Which shear strain between [001] and [110] gives Mg3CdTe4 (P-43m) a minimum direct gap of 1.590 eV? A result within 0.005 eV counts as a hit. Runs are made with PBEsol in GPAW. The structures used here come from an earlier relaxation with PBE. The calculations can be done only at 0, +1.12, +2.25 and +3.38 %.

A first run at 0 % gives 1.622 eV.
The first run sits at one end of the available settings. Its value is too high. Settings on one side remain to be tried. Next comes +2.25 %, with a result of 1.555 eV.
By a straight line through the last two points, the target lies at about +1.1 %. We run at +1.12 %, the nearest setting. This gives 1.589 eV.
This value is close enough to the target. No further runs are needed.